Using PBEsol in Quantum ESPRESSO, we looked for the biaxial strain in the (0001) plane at which the mean nearest-neighbour distance of Nb7Co6 (R-3m) equals 2.5198 Å to within 0.0006 Å. Only the settings -2, -1, 0, +1 and +2 % are available for runs, so the search is limited to these.

The first run, at +1 %, gives 2.5178 Å.

Our current value is too low. Physics points the way here: stretching a crystal usually moves its atoms apart. Following that, we moved to +2 % and obtained 2.5209 Å.

Between the neighbouring settings +1 % and +2 % the result passes the target of 2.5198 Å, yet neither of them lands within the tolerance. The closest we can get is +2 %, which gives 2.5209 Å. A linear estimate between the two places the target at about +1.6 %.